At which pressure does the maximum zone-centre phonon frequency without LO shift of GeSnO3 (Amm2) come to 737.2 cm⁻¹, within 4.0 cm⁻¹? We answer this with PBE calculations in GPAW 26.7.0. At present, runs can be done only at 0, 2.5, 5 and 7.5 GPa.

Run 1 at 5 GPa gives 717.3 cm⁻¹. The value is too low. With one run the direction is unknown, so we try 0 GPa, which gives 666.9 cm⁻¹. A straight line through the last two results meets the target at about 7.0 GPa, so we run at the nearest available setting, 7.5 GPa, and get 739.9 cm⁻¹. This is close enough to the target, and the search ends after three runs.

Summary of all runs so far, in the order they were made:

```
pressure (GPa)	max. phonon at Γ, no LO shift (cm⁻¹)
5	717.3
0	666.9
7.5	739.9
```